# Matching a prescribed maximum atomic spin moment within a set of crystals that contain gold

We seek, among 8 crystals that contain gold, a crystal whose maximum atomic spin moment equals 1.893 μB to within 0.100 μB. Each candidate is computed in turn with r2SCAN in GPAW 26.7.0.

The table below lists the density of states near the Fermi level of each candidate, known from earlier calculations.

```
candidate	DOS within 0.2 eV of the Fermi level (states/eV per atom)
Ni3Au (Cu3Au type)	1.393
InNi3Au3Sn (Pmm2)	0.729
InCoAgAu (F-43m)	0.371
MnAuSb (half-Heusler)	0.256
TiAu (CsCl type)	0.762
MnAlAu2 (Heusler)	0.351
MnAu2Sn (Heusler)	0.255
SrMnAuAs2 (I-4m2)	0.253
```

Earlier results for crystals that contain gold indicate that those with a higher density of states near the Fermi level mostly have a smaller maximum atomic spin moment, which is used to guide the search.

The first candidate, MnAuSb, gives a maximum atomic spin moment of 4.291 μB.

Next is TiAu, whose density of states near the Fermi level of 0.762 states/eV per atom is higher. Its result is 0.716 μB.

Following a straight line through the last two results points to a density of states near the Fermi level of roughly 0.595 states/eV per atom. The nearest candidate, InNi3Au3Sn with 0.729 states/eV per atom, gives 0.683 μB.

Against expectation, InNi3Au3Sn moves the result away from the target, so more than density of states near the Fermi level is at work. The search proceeds. Since the value is too low, InCoAgAu is tried next, having a lower density of states near the Fermi level of 0.371 states/eV per atom. It yields 1.845 μB.

After four runs, InCoAgAu is found to give 1.845 μB, which meets the target.